**The strain along a shortest lattice vector under uniaxial stress needed for a chosen film height in TiPtTe2Se2 (single layer)**

Target: a film height of 3.42 Å for TiPtTe2Se2 (single layer), with a tolerance of 0.01 Å. We vary the strain along a shortest lattice vector under uniaxial stress and calculate each case with r2SCAN in VASP. The available runs are at 0, +1, +2 and +4 % only.

At 0 % the result is 3.46 Å. The first run used an end of the available range and gave a value above the target. Only settings on one side remain, so +1 % is run next. It gives 3.44 Å. Fit a straight line to the last two results and the target lands at roughly +2.0 %. At +2 %, the nearest setting, we get 3.42 Å. The result matches 3.42 Å within the tolerance, which ends the search after three runs.